Among 9 films with (001) faces, we want the one that reaches an ionisation energy of 8.27 eV, within 0.10 eV. We compute the ionisation energy with r2SCAN in the unnamed plane-wave code, one crystal after another. From earlier calculations we already have the mean nearest-neighbour distance of each candidate, and we put them in a table.

```
candidate     crystal structure    film  mean nearest-neighbour distance (Å)
ThGeO4(001)              I4_1/a   8.6 Å                                 1.86
SiO2(001)              P4_12_12   5.3 Å                                 1.56
MgSiO3(001)                C2/m  16.7 Å                                 1.69
RuS2(001)                  Pa-3   8.4 Å                                 2.21
HfO2(001)                  Pbca   5.1 Å                                 2.00
Sr2NF(001)                Fd-3m   5.3 Å                                 2.48
HfTiO4(001)                P2/c  10.3 Å                                 1.94
KAgSiO3(001)               C2/c   7.5 Å                                 1.88
ZnMoO4(001)                P2/c   7.3 Å                                 1.82
```

Among films with (001) faces, a larger mean nearest-neighbour distance mostly goes with a lower ionisation energy, judging by earlier results. That guides our choice here.

We begin with ThGeO4(001) and get 7.03 eV.

Since we're below the target, we try MgSiO3(001), with its smaller mean nearest-neighbour distance of 1.69 Å. It gives 6.29 eV.

The result for MgSiO3(001) moves away from the target, against the rule of thumb, so mean nearest-neighbour distance is not all that matters. We keep searching. Since we're below the target, we try SiO2(001), with its smaller mean nearest-neighbour distance of 1.56 Å. It gives 8.23 eV.

That is the one we want, so we stop the search after three runs.